Calculations at the MACE-MPA-0 level with MACE 0.3.16 were used to find the pressure for which the lattice parameter a of Zn2PbSbP (P4mm) equals 4.000 Å to within 0.007 Å. Only the settings 0, 1, 2, 3 and 4 GPa could be sampled in the calculations.

A value of 3.930 Å resulted from the initial run at 4 GPa. The value obtained so far was too low. Since pressure usually shortens the lattice parameters, the search moved to 3 GPa, which gave 3.964 Å.

The target is reached at about 1.9 GPa according to a straight line through the last two results. At 2 GPa, the closest available setting, 3.999 Å was found. This result agrees with the target within the tolerance, so that no further runs were required.